The target is an ionisation energy of 5.4 eV, within 0.1 eV. The candidates are 9 films that contain arsenic. Each is calculated in turn with optB88-vdW in CP2K 2026.2. The structures used here come from a relaxation with PBEsol.

The table gives the band gap for each candidate. These values come from earlier calculations.

```
candidate,crystal structure,film,band gap (eV)
Sr2ZnAsP(100),Cmc2_1,8.4 Å,0.51
AlGa4As3P2(11-20),R3m,7.9 Å,1.10
AlInSbAs(11-20),R3m,6.5 Å,0.16
Al2SbAs(11-20),R3m,12.6 Å,0.81
Ga3SbAs2(100),Imm2,8.2 Å,0.87
GaAs(10-10),wurtzite,10.4 Å,0.89
Ga3In2As5(11-20),R3m,6.2 Å,0.35
Ga5As4P(11-20),R3m,7.9 Å,1.02
AlTlAsP(11-20),P3m1,4.1 Å,1.79
```

Earlier results for films that contain arsenic show a pattern. Those with a larger band gap mostly have a higher ionisation energy. This guides the choice.

First candidate: Ga5As4P(11-20), with an ionisation energy of 5.2 eV.

This is too low. So a crystal with a larger band gap comes next. That is AlGa4As3P2(11-20), with a band gap of 1.10 eV. It gives 5.3 eV.

This crystal meets the target of 5.4 eV. The search stops here.